Among 10 crystals that contain strontium, one with a Young's modulus of 202.87 GPa, within 9.00 GPa, was sought. Candidates were calculated one after another with SevenNet-0 in SevenNet. For reference, the candidates' formation energies from earlier calculations were as follows.

| candidate | formation energy (eV/atom) |
|---|---|
| BaSrHfTiO6 (P4/nmm) | -3.2656 |
| Sr3Ru2SnO9 (P4/mmm) | -1.9133 |
| Sr3PbO4 (Pm-3m) | -2.3178 |
| BaSrO4 (Amm2) | -1.8452 |
| Rb2SrSnBr6 (P2_1/c) | -1.7213 |
| Sr2NbAlO6 (P4/mmm) | -2.9345 |
| KSrTi2O6 (P4/mmm) | -2.7431 |
| Sr2ZrIrO6 (P4/mmm) | -2.3897 |
| SrLaTiAlO6 (F-43m) | -3.2463 |
| Sr3ZrRuO7 (I4mm) | -2.5487 |

The search drew on earlier results for crystals that contain strontium, in which a higher formation energy mostly coincided with a lower Young's modulus.

The search began with Sr3PbO4, which gave 97.80 GPa. Since the value fell short of the target, Sr2NbAlO6 was chosen for its lower formation energy of -2.9345 eV/atom. Its result was 244.42 GPa. A straight line through the two latest results set the target near a formation energy of -2.7597 eV/atom, so KSrTi2O6, at -2.7431 eV/atom, was calculated next. It gave 199.55 GPa. The match was found here, after three runs.